### Selecting from crystals that contain magnesium by band gap

Among 16 crystals that contain magnesium, the search is for one with a band gap of 2.71 eV within 0.20 eV, using r2SCAN+rVV10 calculations in VASP 6.6.1, one candidate at a time. Relaxation of the crystal structures had been done beforehand with r2SCAN. Already known for all candidates, the mean atomic mass is listed below.

| candidate | mean atomic mass (u) |
|---|---|
| Mg3ZnO4 (Cmmm) | 25.29 |
| MgAlAg2 (Heusler) | 66.76 |
| MgCdSe2 (R3m) | 73.66 |
| MgS (NiAs type) | 28.18 |
| MgZnO2 (Pna2_1) | 30.42 |
| Mg14ZnSb (P-6m2) | 32.96 |
| MgSnPb (Fmmm) | 116.74 |
| Mg3Zn3P4 (P-43m) | 39.30 |
| MgGe2SnSb4 (Cm) | 96.91 |
| Mg2Ge2Te3Se2S (Cm) | 76.67 |
| Mg2Ni (P6_222) | 35.77 |
| MgZnO2 (P3m1) | 30.42 |
| MgZr3 (I4/mmm) | 74.49 |
| MgZn2CdO4 (Pm) | 41.43 |
| Mg3Zn3Cd2O8 (Cm) | 38.87 |
| Mg2Cd3O5 (Imm2) | 46.58 |

In earlier results for crystals that contain magnesium, the band gap is mostly smaller where the mean atomic mass is higher. This is used to choose the next candidate. The first candidate is Mg14ZnSb, with a band gap of 0.00 eV. With the result too low, Mg3ZnO4 is chosen for its lower mean atomic mass of 25.29 u. It yields 4.17 eV. Linear estimation from the last two results suggests a mean atomic mass of about 27.98 u. With 28.18 u, MgS is the nearest candidate left. It yields 4.03 eV. This is too high, so a crystal with a higher mean atomic mass is next: MgZnO2 (Pna2_1), with 30.42 u. It gives 2.66 eV. Its value matches the target of 2.71 eV within the tolerance, so the search ends here.